Finding a target density of states near the Fermi level among crystals that contain zirconium

We search 14 crystals that contain zirconium for a density of states near the Fermi level of 0.21 states/eV per atom, within 0.02 states/eV per atom, running LDA in SIESTA on a single candidate at each step. A relaxation with PBEsol precedes these calculations and supplies the crystal structures. The table below lists the known mean atomic mass for every candidate.

\begin{tabular}{lr}
\hline
candidate & mean atomic mass (u) \\
\hline
ZrHf3Si4 (Pmmm) & 92.4 \\
Zr3Al2MoN2 (P3m1) & 56.5 \\
Zr2VRu3Si3 (Amm2) & 69.0 \\
ZrH2 (I4/mmm) & 31.1 \\
Zr2TaC2 (P6\_3/mmc) & 77.5 \\
Zr2AgC (P6\_3/mmc) & 75.6 \\
ZrTi2N3 (I4/mmm) & 38.2 \\
Zr5CN4 (R-3m) & 52.4 \\
ZrTaC2 (R-3m) & 74.0 \\
ZrNb3Si4 (Pmm2) & 60.3 \\
Zr2CoNiSi4 (Pm) & 51.6 \\
ZrTiSi2 (Pmn2\_1) & 48.8 \\
Sr2ZrRuO6 (I4/m) & 46.4 \\
ZrAlNi (P-62m) & 59.0 \\
\hline
\end{tabular}

The search draws on earlier results for crystals that contain zirconium, which show that a higher mean atomic mass mostly comes with a higher density of states near the Fermi level.

First, we calculate Zr2TaC2 and obtain 0.43 states/eV per atom.

The result lies above the target. We move to a lower mean atomic mass and take Zr3Al2MoN2 (56.5 u), which yields 0.38 states/eV per atom.

Too high, so we turn to Sr2ZrRuO6, whose mean atomic mass of 46.4 u is lower. It gives 0.30 states/eV per atom.

A straight line through the last two results puts the target at a mean atomic mass of about 35.0 u. Of the remaining candidates, ZrTi2N3 comes nearest (38.2 u) and gives 0.37 states/eV per atom.

The value for ZrTi2N3 departs from the target instead of approaching it, so the mean atomic mass alone does not guide the search reliably. Further candidates follow. Since the value is too high, the next choice is ZrH2, with a lower mean atomic mass of 31.1 u. The calculation returns 0.20 states/eV per atom.

This crystal matches the target of 0.21 states/eV per atom, so no further candidate is needed.